**Finding the pressure that gives VMoP2I2 (P-6m2) a chosen lattice parameter a**

The question here is which pressure gives VMoP2I2 (P-6m2) a lattice parameter a of 3.629 Å, to within 0.002 Å. Calculations with rev-vdW-DF2, run in VASP 6.6.1, are used to answer it. The possible settings for a run are limited to 0, 0.5, 1 and 1.5 GPa, so the answer has to be found among these values.

We begin at 0 GPa, which yields 3.654 Å. So far the result is too high. It is known that pressure usually shortens the lattice parameters. The search therefore continues with 0.5 GPa, and the calculation returns 3.640 Å. Assuming a straight-line dependence through the last two runs, the target would be met at about 0.89 GPa. At 1 GPa, the nearest available setting, the result is 3.628 Å. The result lies close enough to the target of 3.629 Å, and the search stops after three runs.

To close the protocol, the runs are listed below in the same order in which they were made.

```json
[
  {"pressure (GPa)": 0, "a (Å)": 3.654},
  {"pressure (GPa)": 0.5, "a (Å)": 3.640},
  {"pressure (GPa)": 1, "a (Å)": 3.628}
]
```